This search looks for the biaxial strain in the (100) plane that gives Mg2GeSnO6 (Cm) a strain normal to the plane of 1.907 %, allowing 0.200 %. All runs are done in MACE with MACE-MPA-0. Only the settings -1.6, -0.8, +0.8 and +1.6 % are accessible to the calculations.

Starting point: -0.8 %, with a result of 0.918 %.

So far the result is too low. It is known that a crystal that is stretched in a plane usually gets thinner across it. The next setting is therefore -1.6 %, and it yields 1.864 %. The result matches 1.907 % within the tolerance. The search ends here.